Which of 14 films with (11-20) faces has an electron affinity of 2.5 eV, within 0.1 eV? Candidates were calculated one at a time with r2SCAN in the unnamed plane-wave code.

Values of the band gap from earlier calculations are given below for all candidates.

| candidate | crystal structure | film | band gap (eV) |
|---|---|---|---|
| Si2Ge3Sn(11-20) | P3m1 | 4.1 Å, H-capped | 2.299 |
| Zn2BeTeSe2(11-20) | P3m1 | 8.0 Å | 2.583 |
| Zn4CdTeSe4(11-20) | R3m | 8.2 Å | 2.062 |
| AlBN2(11-20) | P3m1 | 5.7 Å | 2.916 |
| Al4GaAsP4(11-20) | R3m | 7.8 Å | 1.657 |
| InN(11-20) | wurtzite | 9.0 Å | 0.564 |
| K2PtC2(11-20) | P-3m1 | 10.4 Å | 0.770 |
| GaAlP2(11-20) | P3m1 | 3.8 Å | 2.373 |
| Ga3InSb2As2(11-20) | P3m1 | 10.7 Å | 0.890 |
| AlInO3(11-20) | R3c | 10.4 Å | 2.443 |
| CdHgTeSe(11-20) | P3m1 | 4.6 Å | 2.065 |
| Mg2Hg2SeS3(11-20) | R3m | 8.4 Å | 2.004 |
| AlGaSbP(11-20) | R3m | 6.3 Å | 0.408 |
| AlGa2In2Sb5(11-20) | R3m | 6.8 Å | 0.356 |

For films with (11-20) faces, a larger band gap had mostly gone with a smaller electron affinity in earlier results, and this was used to decide which candidate to try.

The first candidate was AlInO3(11-20), with an electron affinity of 4.4 eV. The value was above the target. A larger band gap was needed, and AlBN2(11-20), at 2.916 eV, gave 2.5 eV. This crystal met the target within the tolerance, so the search ended here.